At which pressure does the change in volume per atom of TaVMoO8 (Cm) come to -5.34 %, within 0.20 %? This was answered with r2SCAN calculations in VASP. Runs were possible only at 2.5, 5, 7.5 and 10 GPa.

Run 1 was made at 7.5 GPa and gave -4.29 %. One run above the target left the direction open, so the next was made at 5 GPa. It gave -3.03 %. From a straight line through the last two points, the target lay at about 9.6 GPa. A run at the nearest available setting, 10 GPa, returned -5.43 %. The tolerance was met at this point, and the search for -5.34 % was complete.